We are looking for a crystal among 10 sheets that contain selenium whose minimum direct gap is 1.451 eV, give or take 0.040 eV. Each candidate is calculated separately with LDA in SIESTA.

Here are the mean nearest-neighbour distances of the candidates, all from earlier calculations.

\begin{tabular}{lrr}
\hline
candidate & form & mean nearest-neighbour distance (Å) \\
\hline
In2SeS & 4 layers & 2.580 \\
Mo2Se3S & 2 layers & 2.457 \\
Ge2SeS & single layer & 2.465 \\
Sb2TeSeS & 2 layers & 2.856 \\
PtSnSe2S2 & 2 layers & 2.463 \\
GeSnSe2S2 & 2 layers & 2.525 \\
GaInTeSe & single layer & 2.597 \\
Sn3Se5S & 2 layers & 2.666 \\
GaIn3Te2Se2 & 2 layers & 2.631 \\
Ga4Te2SeS & single layer & 2.453 \\
\hline
\end{tabular}

We can use a trend from earlier results here. For sheets that contain selenium, those with a larger mean nearest-neighbour distance mostly have a smaller minimum direct gap. We start with Sb2TeSeS, which gives 0.412 eV. That is too low, so we move to a crystal with a smaller mean nearest-neighbour distance: GeSnSe2S2, at 2.525 Å. It gives 0.364 eV. The result for GeSnSe2S2 breaks the rule of thumb, a reminder that the mean nearest-neighbour distance is not the only factor. The search continues. We are below the target. The next crystal, Ga4Te2SeS, has a smaller mean nearest-neighbour distance (2.453 Å) and gives 1.554 eV. From a straight line through the last two results, the target should sit at a mean nearest-neighbour distance of about 2.459 Å. Mo2Se3S, with 2.457 Å, is the nearest remaining candidate and gives 1.426 eV. This is the one we were looking for, found after four runs.